Finding the biaxial strain in the (0001) plane that gives HfMoS4 (P-6m2) the wanted volume per atom

For HfMoS4 (P-6m2), we search for the biaxial strain in the (0001) plane that gives a volume per atom of 19.012 Å³ within 0.020 Å³, calculating each setting with PBE+D3(BJ) in VASP. Keep in mind that calculations are available only at -1.5, -1, -0.5 and 0 %, so the answer has to be one of these settings.

A first run at 0 % gives 19.180 Å³.

So far the result is too high. Recall that stretching a crystal usually gives it more volume. Following that, we try -0.5 % next and obtain 19.015 Å³.

That is close enough to the target of 19.012 Å³, and the search ends after two runs.